At which share of Se replaced by S does the lattice parameter a of KLiSe (P4/nmm) come to 4.3690 Å, within 0.0090 Å? Calculations with PET-OMAD-S, performed in UPET, are used to answer this. Calculations are available only at the following settings: 0, 25, 50, 75 and 100 %.

The first run, at 100 %, gives 4.2674 Å.

With the first run at the limit of the range giving too low a value, the remaining settings all lie on one side of it. Of these, 50 % is taken next. The result is 4.3690 Å.

This meets the target: at 50 %, the value is 4.3690 Å. In total, two runs were required.